For SiC (P6_3mc) I look for the biaxial strain in the (0001) plane at which the mean nearest-neighbour distance comes to 1.9059 Å, within 0.0007 Å, using PBE calculations in VASP. I can only run the calculation at -1.2, 0, +1.2 and +2.4 %, so I will restrict the search to these settings.

My first calculation is at 0 %. It gives 1.8943 Å. The current result is too low. I use the fact that stretching a crystal usually moves its atoms apart, so +1.2 % is the natural next step. It gives 1.9041 Å. Right direction, too small a step. Moving on to +2.4 %, I find 1.9059 Å. The result lies within the tolerance of the target, so I am done after three runs.

I collect every run from the steps above in the following table, in the order in which they were made.

| strain (%) | mean nearest-neighbour distance (Å) |
|---|---|
| 0 | 1.8943 |
| 1.2 | 1.9041 |
| 2.4 | 1.9059 |